**Al2NiRu (P4/mmm): finding the strain along [001] under uniaxial stress that gives the wanted mean nearest-neighbour distance**

Here we look for a strain along [001] under uniaxial stress that brings the mean nearest-neighbour distance of Al2NiRu (P4/mmm) to 2.515 Å. The tolerance is 0.001 Å. The runs use LDA in GPAW 26.7.0. Only a fixed set of settings can be run: 0, +1.2, +2.4 and +3.6 %.

First run: at +2.4 %, we get 2.517 Å. The last value was too high. Since stretching a crystal usually moves its atoms apart, the right move is toward +1.2 %. The result there is 2.514 Å. That falls within the tolerance. We are done after two runs. For exactly 2.515 Å, we would need about +1.60 %, by interpolation between the runs.